## Selecting from crystals that contain sulfur by minimum direct gap

The task is to find, among 16 crystals that contain sulfur, a crystal whose minimum direct gap is 0.42 eV, within 0.06 eV. Each candidate is calculated in turn with LDA as implemented in CP2K. All structures used here were relaxed beforehand with r2SCAN.

For all candidates, the mean atomic mass is known in advance, as given in the following table.

| candidate | structure | mean atomic mass (u) |
|---|---|---|
| In3BiS6 | P2_1/m | 74.58 |
| ZnS | zinc blende | 48.72 |
| CsCSN | Pnma | 47.75 |
| Mg4TeSeS2 | P3m1 | 45.99 |
| MgS2 | R-3m | 29.48 |
| GaInS3 | C2/m | 56.14 |
| Mg6TeSe3S2 | Pm | 47.87 |
| MgCd7Se2S6 | P3m1 | 72.59 |
| CdAg2SiS4 | I-42m | 60.56 |
| CaMg2ZnCd2S6 | Cm | 47.60 |
| CuBiS2 | Pnma | 84.16 |
| Cd5SeS4 | R3m | 76.93 |
| ZrSO | P4/nmm | 46.43 |
| Ga4CdAs4S | R3m | 72.30 |
| InAgS2 | Pna2_1 | 71.70 |
| AlCuS2 | I-42d | 38.66 |

Among crystals that contain sulfur, a higher mean atomic mass has mostly gone together with a smaller minimum direct gap in earlier results, and the choice of candidates is guided by this. The first candidate is CaMg2ZnCd2S6, with a minimum direct gap of 1.81 eV. With the result above the target, we continue with InAgS2, whose mean atomic mass is higher at 71.70 u. It gives 0.27 eV. Since the result is too low, the next candidate should have a lower mean atomic mass. We choose GaInS3, with 56.14 u, and obtain 0.45 eV. No further crystals need to be examined, since this one meets the target within the tolerance.